This section determines the pressure for which the lattice parameter a of MgNi3O4 (Pm-3m) is 5.8396 Å within 0.0030 Å. All runs use PBEsol in VASP. Runs are available at 0, 1.5, 3 and 6 GPa and at no intermediate or further settings.

The run at 3 GPa is the first and gives 5.8268 Å. So far the result is too low. From physics, pressure usually shortens the lattice parameters. Accordingly, 0 GPa was run next, and it gave 5.8537 Å. The straight line through the two most recent results crosses the target at about 1.6 GPa. At 1.5 GPa, the nearest setting available, the result is 5.8400 Å. This meets the target within the tolerance. The search stops here, with three runs made in total.